# Target mean nearest-neighbour distance for Li8S3O (Pm-3m): search over biaxial strain in the (001) plane

The biaxial strain in the (001) plane is sought at which Li8S3O (Pm-3m) has a mean nearest-neighbour distance of 2.2470 Å, to within 0.0020 Å. The mean nearest-neighbour distance is calculated with PBEsol+D3(BJ) using SIESTA. Calculations are available only at the following settings: 0, +0.75, +1.5 and +2.25 %.

The first run, at +0.75 %, gives 2.2277 Å. It is known that stretching a crystal usually moves its atoms apart. As the value was too low, the search moved to +1.5 %, and the result was 2.2377 Å. Linear estimation from the last two runs places the target near +2.20 %. The closest available setting, +2.25 %, gives 2.2480 Å. This is within the tolerance, and the search was stopped after three runs.